Which of 10 crystals of space group Cm has a maximum zone-centre phonon frequency without LO shift of 266.67 cm⁻¹, within 20.00 cm⁻¹? We calculate the maximum zone-centre phonon frequency without LO shift one candidate at a time with PBEsol in VASP. Below is the mean nearest-neighbour distance of each candidate, as found in earlier calculations.

| candidate | mean nearest-neighbour distance (Å) |
|---|---|
| Al2InAs2P | 2.43 |
| Zn6Te5Se | 2.55 |
| Zn3CdO4 | 2.00 |
| MgCd2Te2Se | 2.67 |
| GaIn2SbAs2 | 2.56 |
| Mg2SiSnO6 | 1.84 |
| AlGa2P2N | 2.08 |
| AlIn4Sb3As2 | 2.63 |
| CaZn3O4 | 1.99 |
| Al3Ga2As3P2 | 2.39 |

Earlier results for crystals of space group Cm show that those with a larger mean nearest-neighbour distance mostly have a lower maximum zone-centre phonon frequency without LO shift, which helps choose where to look next.

First up is Mg2SiSnO6, with a maximum zone-centre phonon frequency without LO shift of 940.19 cm⁻¹.

The value lies above the target, and MgCd2Te2Se, whose mean nearest-neighbour distance of 2.67 Å is larger, is tried next. The result is 278.14 cm⁻¹.

That matches the target of 266.67 cm⁻¹, and the search ends after two runs.